Screening crystals that contain hafnium for a target bulk modulus

The search covers 12 crystals that contain hafnium and looks for a bulk modulus of 32.78 GPa within 1.00 GPa. Each candidate is calculated in turn with PET-MAD-S 1.6+D3(BJ) in UPET. Each candidate's formation energy, as obtained in earlier calculations, is given here.

```
candidate          formation energy (eV/atom)
ZrHfBr7Cl (P1)                        -1.8590
HfSn4Se2S8 (P3m1)                     -0.8189
HfTiS4 (I-4)                          -1.3898
ZrHf3Se7S (Cm)                        -1.5982
ZrHfSn2S8 (C2/m)                      -1.2131
HfPtSe4 (P2/m)                        -0.9015
HfSnS4 (Imma)                         -1.2142
HfPtS4 (P2/m)                         -1.1192
Zr2HfSe3S3 (P3m1)                     -1.7290
HfTi2Si3C6 (Cm)                       -0.2033
ZrHf2Se3S3 (P3m1)                     -1.7267
ZrHfSeS3 (Pm)                         -1.8121
```

Within crystals that contain hafnium, candidates with a higher formation energy have mostly shown a higher bulk modulus in earlier results, which directs the selection.

The search starts with ZrHfBr7Cl, whose bulk modulus comes out as 12.46 GPa. The result lies below the target, so the search moves to a higher formation energy. ZrHf3Se7S, at -1.5982 eV/atom, gives 32.34 GPa. The crystal therefore meets the target 32.78 GPa, which completes the search.